# The substitution energy of phosphorus-doped crystals and the selection of a candidate

Among 12 phosphorus-doped crystals, one was sought whose substitution energy came to 2.8 eV, to within 0.3 eV. The candidates were calculated one by one with SevenNet-l3i5, using SevenNet.

Previous calculations supplied the change in volume per atom of all candidates, which are set out in the following table.

```
candidate   crystal structure                                                              defect  change in volume (%)
Cu8SbAs3                 Amm2                                           P-doped, cell of 24 atoms                 -0.85
MgTi2O5                  Cmcm                                           P-doped, cell of 48 atoms                  2.20
ZrNbO4                  P-4m2                                           P-doped, cell of 24 atoms                  6.99
ThB2C                    R-3m                                           P-doped, cell of 24 atoms                  2.58
Mg2ZnCdO4                P3m1                                           P-doped, cell of 32 atoms                  2.92
SiGe                     P3m1                                           P-doped, cell of 24 atoms                 -0.65
Al2O3                    R-3c                                           P-doped, cell of 40 atoms                  4.64
GeSn3O8                  Pmmm                                           P-doped, cell of 24 atoms                  5.86
AlGa5N6                    Cm                                           P-doped, cell of 36 atoms                  3.39
Ba3In2SeO5             P4/mmm                                           P-doped, cell of 44 atoms                 -0.14
Tl3SbS3                   R3m                                           P-doped, cell of 28 atoms                 -0.97
TaNb2CN2                   C2  P-doped, +2.4% biaxial strain in the (100) plane, cell of 24 atoms                  1.90
```

Earlier results for phosphorus-doped crystals had shown that those with a larger change in volume per atom mostly had a higher substitution energy, and this guided the choice. A first calculation, for P-doped Tl3SbS3, gave a substitution energy of 1.3 eV. The result fell short of the target, and a candidate with a larger change in volume per atom was chosen, P-doped SiGe at -0.65 %. This gave 0.1 eV. The result for P-doped SiGe moved away from the target, against the rule of thumb, so the change in volume per atom was not all that counted. The search went on. As the value was below the target, P-doped TaNb2CN2 was calculated next, having a larger change in volume per atom, 1.90 %. It gave 0.5 eV. This was too low, so a crystal with a larger change in volume per atom was taken next: P-doped Al2O3, whose change in volume per atom was 4.64 %. It gave 9.1 eV. By a linear estimate through the last two results, the target lay at a change in volume per atom of about 2.63 %. Of those not yet calculated, P-doped ThB2C, at 2.58 %, came closest. It gave 0.3 eV. A straight line through the two most recent results met the target at a change in volume per atom of about 3.17 %. Since P-doped AlGa5N6 came nearest with 3.39 %, it was taken next and gave 3.0 eV. This crystal matched the target, and the search was complete after six runs.